This section finds, by PBEsol calculations in SIESTA, the biaxial strain in the (0001) plane at which the band gap of Sc4In3N7 (R-3m) comes within 0.01 eV of 0.96 eV. The calculations used structures previously relaxed with PBE. Calculations are available only at -2, -1, 0, +1 and +2 %.

At −1 %, the calculation yields 0.88 eV.

The value falls short of the target. One run does not show which way to go, so the next is at −2 %, giving 0.79 eV.

A straight line through the last two results puts the target near −0.1 %. At 0 %, the nearest setting available, the value is 0.96 eV.

This satisfies the tolerance for the target value 0.96 eV, and the search ends after three runs.